### Search over biaxial strain in the (0001) plane for a target volume per atom of Tl3Br2Cl (P-6m2)

The volume per atom of Tl3Br2Cl (P-6m2) should reach 34.9 Å³ within 0.1 Å³. The biaxial strain in the (0001) plane is varied to find the point. Method: PET-MAD-S 1.6, program: UPET. Calculations can be done for -2.4, -1.2, 0, +1.2 and +2.4 % and for no other settings.

The first run is at 0 %. It gives 35.9 Å³.

Stretching a crystal usually gives it more volume. The value so far is too high. So -2.4 % is tried next. It gives 34.9 Å³.

This is close enough. The search is complete after two runs.